**Matching a specified electronic permittivity among crystals of space group Fm-3m that contain oxygen**

Target: electronic permittivity of 8.021, tolerance 0.100. Candidates: 10 crystals of space group Fm-3m that contain oxygen. Method: PBEsol. Program: VASP. Calculations are made one candidate at a time. Values of minimum direct gap for all candidates are available from earlier calculations and are given in the table.

| candidate | minimum direct gap (eV) |
|---|---|
| Sr2NbAlO6 | 3.0 |
| Ba2SrSeO6 | 2.7 |
| ZrGe2SnO6 | 1.6 |
| Ca2NbAlO6 | 3.0 |
| Ca6ZrO8 | 4.0 |
| Ba2CaMoO6 | 2.2 |
| Mg2NbAlO6 | 1.7 |
| Ba2ZrSnO6 | 4.2 |
| Ba2ZnMoO6 | 2.4 |
| YNbPb2O6 | 2.2 |

Earlier results for crystals of space group Fm-3m that contain oxygen show that those with a larger minimum direct gap mostly have a lower electronic permittivity. This guides the choice of candidates.

The search begins with Sr2NbAlO6, which gives 4.641. Below target. Selecting a smaller minimum direct gap: ZrGe2SnO6, minimum direct gap 1.6 eV, result 7.980. This crystal meets the criterion, which concludes the search.